# Comparing crystals that contain bismuth against a target volume per atom

The question is which of 10 crystals that contain bismuth has a volume per atom of 38.84 Å³, within 0.70 Å³. To answer it, the volume per atom is calculated with MACE-MPA-0 in MACE, one candidate after the other.

The known values of the mean atomic mass for all candidates are as follows.

| candidate | mean atomic mass (u) |
|---|---|
| NiBiO3 (P4mm) | 63 |
| BaLaBiCl8 (C2) | 70 |
| Bi4P (I4/mmm) | 173 |
| CdBiS2Br (C2/m) | 93 |
| LaBiTe2O (P4/nmm) | 124 |
| InBi (zinc blende) | 162 |
| TaBiAs2O10 (Pm) | 50 |
| AlGa2InBi3As (Cm) | 123 |
| Na2BiSbO4 (C2) | 55 |
| Sr2NbBiS6 (P4/mmm) | 67 |

Within crystals that contain bismuth, those with a higher mean atomic mass have mostly shown a larger volume per atom in earlier results, and this guides the search.

The search begins with AlGa2InBi3As. Its volume per atom is 31.87 Å³. To bring the value up, the search moves to a higher mean atomic mass. With 162 u, InBi is chosen, and it gives 39.20 Å³. This crystal meets the target within the tolerance, which ends the search after two runs.